Finding the biaxial strain in the (001) plane at which HfTiSi4 (F222) reaches a chosen volume per atom

The aim here is a volume per atom of 14.85 Å³ for HfTiSi4 (F222), accurate to 0.06 Å³, and the setting to vary is the biaxial strain in the (001) plane. All runs use MACE-MPA-0 in MACE. It is worth stating the constraint explicitly: the only settings available for runs are -2.4, -1.2, 0, +1.2 and +2.4 %.

We begin at −2.4 % and obtain 14.60 Å³.

The value so far is too low. Since stretching a crystal usually gives it more volume, the next setting should lie on the side this indicates, and so we take −1.2 %, which gives 14.87 Å³. The result is close enough to the target of 14.85 Å³, and no further runs are needed.